### Matching a target formation energy within crystals that contain indium

Search among 17 crystals that contain indium for a formation energy of -2.2606 eV/atom within 0.1000 eV/atom, calculating one candidate at a time with r2SCAN in VASP. Mean nearest-neighbour distance for each candidate, from earlier calculations:

```
candidate	structure	mean nearest-neighbour distance (Å)
InBSb2	R3m	2.44
Mg3Zn3In4N8	C2	2.05
In4B2Sb3As3	C2	2.35
Sc2In2As3F3	C2	2.31
LuScIn2N4	Cm	2.29
InCu	CsCl type	2.81
AlIn5WO12	P1	1.97
InAgAuPd	F-43m	2.83
AlGa2InO6	R3	1.93
In2SbN	Pmn2_1	2.35
InCdBiTe	R3m	2.88
In5Bi2AsP2	Cm	2.65
Al3GaIn2As3P3	Cm	2.42
Al3InO4	Amm2	1.93
InCuSnO4	Imma	2.06
MgInBr3	Pnma	2.75
Li2LaIn	Heusler	3.08
```

The choice is guided by earlier results for crystals that contain indium: where the mean nearest-neighbour distance is larger, the formation energy is mostly higher.

Run 1 is InCuSnO4, with formation energy at -1.3740 eV/atom. This is too high, so a crystal with a smaller mean nearest-neighbour distance is taken next: AlGa2InO6, whose mean nearest-neighbour distance is 1.93 Å. It gives -2.3235 eV/atom. This crystal meets the target of -2.2606 eV/atom within tolerance. Search ends.